The task is to find out at which pressure the volume per atom of MgZn2CdO4 (P3m1) equals 11.8 Å³, within 0.1 Å³, using calculations with LDA in VASP 6.6.1. One practical point before we go on: calculations can be done only at 0, 4, 8 and 16 GPa.

For a start, we try 0 GPa, which gives 12.4 Å³.

So far the value is too high. Here some physics helps: pressure lowers the volume per atom. Following that, we try 8 GPa and get 11.8 Å³. That is close enough to the target of 11.8 Å³, so the search stops here after two runs.